We look for a crystal among 11 crystals of four elements with a transverse speed of sound of 3.68 km/s. A result within 0.06 km/s counts. Each candidate is calculated on its own with PET-OMat-S in UPET. The table below lists the volume per atom of each candidate. These values come from earlier calculations.

| candidate | volume per atom (Å³) |
|---|---|
| NbWSiC (Pmm2) | 13.800 |
| Co2NiCu11Pt2 (I4/mmm) | 12.186 |
| TiCrWN3 (P-3m1) | 9.548 |
| Zr2Ti5C3N4 (R3m) | 10.652 |
| ZrHf2TiN4 (C2/m) | 11.355 |
| Fe3NiSb7As (Pm) | 20.087 |
| ZrHfTaN3 (P2_1/m) | 11.496 |
| FeNiC2O6 (R-3) | 9.757 |
| Ni2PdRu2Si10 (R3m) | 14.679 |
| Nb3CoNi4Si4 (Pm) | 13.075 |
| ScCuTeS (Pmm2) | 22.183 |

I used a trend from earlier results for crystals of four elements. In these, a larger volume per atom mostly comes with a lower transverse speed of sound.

1. First we calculate ZrHfTaN3. It gives 3.07 km/s.
2. That value is too low. We move to a smaller volume per atom and take FeNiC2O6, whose volume per atom is 9.757 Å³. The result is 3.72 km/s.

It meets the target within the tolerance. The search needed two runs to find this crystal.